# Finding the biaxial strain in the (001) plane that gives GeSnO4 (P2_1/c) a chosen minimum direct gap

The biaxial strain in the (001) plane is adjusted until the minimum direct gap of GeSnO4 (P2_1/c) lies within 0.01 eV of 0.78 eV. Each run uses PBE as implemented in GPAW. Each calculation must use one of the settings -0.5, 0, +0.5 and +1 %. Settings outside this list are not available.

The first run, at 0 %, gives 0.74 eV. The first value falls below the target. A second run at +0.5 % is needed to find the direction, and it gives 0.70 eV. Drawing a straight line through the last two points places the target near -0.50 %. At -0.5 %, the nearest setting, the result is 0.78 eV. This result lies within the tolerance, so the search ends here.